The task is to find, among 12 crystals of space group Pm-3m, one whose Young's modulus is 76 GPa to within 6 GPa. Each candidate is calculated separately with PET-OMat-S in UPET 0.3.1. We begin from earlier calculations, which give the following volume per atom for the candidates.

| candidate | volume per atom (Å³) |
|---|---|
| Cd4TeS3 | 23.08 |
| MgMn3C | 11.78 |
| Pb4Se3S | 29.30 |
| Mg3H3N | 10.74 |
| Ta4P3C | 15.03 |
| Fe4C | 10.64 |
| Mg4N | 17.16 |
| Ta3NbC4 | 11.27 |
| SrCd3O4 | 14.65 |
| Fe3PdN | 11.61 |
| La3LuS4 | 24.07 |
| Ti3CdC | 15.28 |

Earlier results for crystals of space group Pm-3m show that those with a larger volume per atom mostly have a lower Young's modulus. This guides the choice. The first candidate is Ta3NbC4, with a Young's modulus of 439 GPa. This is too high, so the next candidate should have a larger volume per atom: La3LuS4, with 24.07 Å³. It gives 78 GPa. This is the crystal we were looking for, so the search ends here.